Crystals that contain sulfur: identification of a crystal with a specified mean nearest-neighbour distance

One candidate at a time, PBE+D3 calculations in SIESTA are used to find which of 15 crystals that contain sulfur reaches a mean nearest-neighbour distance of 2.3886 Å, to within 0.0100 Å. The candidates are listed with their known mean atomic masses:

```
candidate,structure,mean atomic mass (u)
MgHgS2,P-4m2,72.25
Cd7Se2S5,I-4m2,78.94
SnS2,CdI2 type,60.94
Ga4Se3S,P3m1,68.48
Cd2SeS,R3m,83.96
ZnS,P6_3mc,48.72
Al2S3,R-3c,30.03
Al2SeS,P-6m2,41.25
MgZn3Se2S2,P3m1,55.31
In4Se3S,P3m1,91.03
ZnS,zinc blende,48.72
Ca3Se2S,P-6m2,51.71
RbGaS2,C2/c,54.83
Hg8Te2Se3S3,P3m1,137.06
ZnHg4S5,I-4m2,102.80
```

For crystals that contain sulfur, a higher mean atomic mass has mostly been found together with a larger mean nearest-neighbour distance in earlier results. The next candidate was selected on this basis.

Starting with MgHgS2, a mean nearest-neighbour distance of 2.4814 Å is obtained. The value exceeds the target. A lower mean atomic mass is chosen, that of MgZn3Se2S2 (55.31 u), giving 2.4006 Å. A straight line through the last two results puts the target at a mean atomic mass of about 52.79 u. Of those left, Ca3Se2S comes nearest (51.71 u) and gives 2.9089 Å. Departure from the rule of thumb at Ca3Se2S: the result moved away from the target. More than the mean atomic mass is involved. The search is continued. Since the result is too high, Al2S3 follows, its mean atomic mass being lower at 30.03 u. It gives 2.3885 Å. This crystal is the one sought, and the search ends here.